For K3TaO8 (I-42m), the biaxial strain in the (001) plane is to be found at which the volume per atom comes to 14.61 Å³, with a tolerance of 0.03 Å³. The runs are done with r2SCAN+D3(BJ)-ATM in the unnamed code. Runs can be performed at the following settings only: -1.5, -0.75, 0, +0.75 and +1.5 %.

The first run is made at 0 %, and 14.77 Å³ is obtained. It is known that stretching a crystal usually gives it more volume. With the current value too high, the search was therefore moved to -0.75 %, which gave 14.61 Å³. The target of 14.61 Å³ is met at -0.75 %, with 14.61 Å³. Two runs were needed.